Choice of isotropic strain for a required shortest interatomic distance in W (bcc)

The shortest interatomic distance of W (bcc) depends on the isotropic strain. Target: 2.673 Å, tolerance 0.006 Å. Each run is a PBEsol calculation in the unnamed code. The run grid is fixed at -3, -2.5, -2, -1.5, -1, -0.5, 0, +0.5, +1, +1.5 and +3 %. Points between these settings cannot be run.

We begin at 0 % and get 2.732 Å.
It is known that stretching the lattice lengthens the bonds. The value is too high, so -0.5 % is the next setting. It gives 2.718 Å.
A straight line through the last two runs reaches the target at about -2.11 %. The nearest available setting is -2 %. It gives 2.677 Å.
The result is close enough to 2.673 Å. The search ends here, after three runs.